Data on Lu2Bi2AsCl (P3m1): pressure and the resulting volume per atom

At which pressure does the volume per atom of Lu2Bi2AsCl (P3m1) come to 26.11 Å³, within 0.10 Å³? Calculations with r2SCAN+D3(BJ) in the unnamed code are used to answer this. Calculations are available only at the following settings: 0, 1, 2, 3 and 4 GPa.

The search begins at 1 GPa, which gives 27.34 Å³. The next run uses 3 GPa and gives 26.18 Å³. This choice follows from the value so far being too high, since pressure lowers the volume per atom. This is within the tolerance, and the search ends after two runs.